## Al2Ga3InN6 (Cm): setting the volume per atom by strain along [010] under uniaxial stress

At which strain along [010] under uniaxial stress does the volume per atom of Al2Ga3InN6 (Cm) reach 12.03 Å³, within 0.01 Å³? Calculations with MACE-MPA-0 in MACE answer this. Runs are possible only at -1, 0, +1 and +2 %.

Starting at 0 % yields 11.97 Å³. So far the result is too low. Because stretching a crystal usually gives it more volume, the search turns to +2 %. The run there gives 12.10 Å³. Following a straight line through the last two runs leads to about +0.9 %. At +1 %, nearest to that, the result is 12.03 Å³. The target of 12.03 Å³ is met within the tolerance, and the search is complete after three runs.